**Finding the thickness of a film with (001) faces that gives TiNiSi (Pnma) the wanted mean nearest-neighbour distance**

The question here is what thickness of a film with (001) faces brings the mean nearest-neighbour distance of TiNiSi (Pnma) to 2.3793 Å, to within 0.0005 Å. Calculations with r2SCAN in the unnamed code answer it. The runs are limited to the following settings: 3.5, 7, 10.4 and 13.9 Å.

At 7 Å the result is 2.3735 Å. That's too low, and one run doesn't show which way to go, so the next is at 3.5 Å. It gives 2.3211 Å. The last step went the wrong way, so next is 10.4 Å, on the other side. It gives 2.3794 Å. That is within the tolerance, so the search stops here.

For reference, these are all the runs from this search, in the order they were carried out.

```json
[
  {"thickness (Å)": 7, "mean nearest-neighbour distance (Å)": 2.3735},
  {"thickness (Å)": 3.5, "mean nearest-neighbour distance (Å)": 2.3211},
  {"thickness (Å)": 10.4, "mean nearest-neighbour distance (Å)": 2.3794}
]
```